## Picking a crystal from crystals of space group P-3m1 that contain tin by its maximum zone-centre phonon frequency without LO shift

Which of 11 crystals of space group P-3m1 that contain tin has a maximum zone-centre phonon frequency without LO shift of 265.07 cm⁻¹, within 3.00 cm⁻¹? To find out, the maximum zone-centre phonon frequency without LO shift is calculated with PBEsol in SIESTA, one candidate at a time. Earlier calculations already provide the volume per atom of each candidate, listed in the table below.

<table>
<tr><th>candidate</th><th>volume per atom (Å³)</th></tr>
<tr><td>Cu5AuSn6</td><td>19.2</td></tr>
<tr><td>NiPdSn2</td><td>18.4</td></tr>
<tr><td>Cd2SnSe3</td><td>24.1</td></tr>
<tr><td>NiAgSn2</td><td>19.5</td></tr>
<tr><td>CuAg3Sn4</td><td>21.6</td></tr>
<tr><td>Au3Sn2Sb4</td><td>26.1</td></tr>
<tr><td>CoCu5Sn6</td><td>17.9</td></tr>
<tr><td>CdAuSn2</td><td>24.4</td></tr>
<tr><td>Au3Pd4Sn2</td><td>19.8</td></tr>
<tr><td>CuAu3Sn4</td><td>21.8</td></tr>
<tr><td>Cd2SnS3</td><td>21.2</td></tr>
</table>

In earlier calculations on crystals of space group P-3m1 that contain tin, a larger volume per atom has mostly been accompanied by a lower maximum zone-centre phonon frequency without LO shift, which gives the search a sensible direction.

To start with, NiAgSn2 is calculated and gives 221.89 cm⁻¹. The value lies below the target. A smaller volume per atom is needed, and NiPdSn2, with 18.4 Å³, gives 233.97 cm⁻¹. Being too low, the result points towards a smaller volume per atom, so CoCu5Sn6 is tried next. Its volume per atom is 17.9 Å³, and it yields 263.35 cm⁻¹. With that, the target of 265.07 cm⁻¹ is met within the tolerance, and the search has found its crystal after three runs.